Finding the share of Te replaced by S that sets the maximum zone-centre vibration frequency of CdTe (zinc blende)

For CdTe (zinc blende), the share of Te replaced by S is adjusted until the maximum zone-centre vibration frequency comes to 268 cm⁻¹, within 5 cm⁻¹. The maximum zone-centre vibration frequency is calculated with PBEsol in VASP. Runs are available only at 0, 25, 50, 75 and 100 %.

The search starts at 100 %. The result is 286 cm⁻¹. The starting setting was the most extreme one available. Its value exceeded the target. Settings on the far side do not exist, so the search moved the other way. With 50 %, the value is 253 cm⁻¹.

From a straight line through the last two runs, the target lies at about 73 %. At 75 %, the nearest setting, the result is 265 cm⁻¹. This value lies close enough to the target of 268 cm⁻¹. The search is complete.